### Crystals of space group P-3m1: screening by Young's modulus

This entry looks for a Young's modulus of 371.7 GPa, to within 20.0 GPa, among 9 crystals of space group P-3m1, calculating one candidate at a time with PET-OMAD-S in UPET 0.3.1.

Mean nearest-neighbour distances for each candidate, from earlier calculations:

| candidate | mean nearest-neighbour distance (Å) |
|---|---|
| WMo2N3 | 2.1581 |
| Zr2TiOs3 | 2.7300 |
| Nb2BiPS4 | 2.4743 |
| Hf4Ta2CN5 | 2.2107 |
| TaMoN2 | 2.1887 |
| SrMg2Si2 | 2.8067 |
| Zr3CN2 | 2.2782 |
| Zn2PbN2 | 2.2003 |
| MgPb2Se3 | 2.8981 |

Within crystals of space group P-3m1, earlier results mostly pair a larger mean nearest-neighbour distance with a lower Young's modulus. The selection follows this.

1. First candidate: MgPb2Se3, with a Young's modulus of 69.2 GPa.
2. With the value too low, Nb2BiPS4 comes next for its smaller mean nearest-neighbour distance of 2.4743 Å, and it gives 80.8 GPa.
3. Below target, so the next pick is WMo2N3, whose mean nearest-neighbour distance, 2.1581 Å, is smaller. Result: 515.7 GPa.
4. The two most recent results, joined by a straight line, point to a mean nearest-neighbour distance of roughly 2.2628 Å. Zr3CN2, with 2.2782 Å, is the nearest remaining candidate, and its calculation gave 357.9 GPa.

That matches the target within tolerance, and the search ends with this crystal.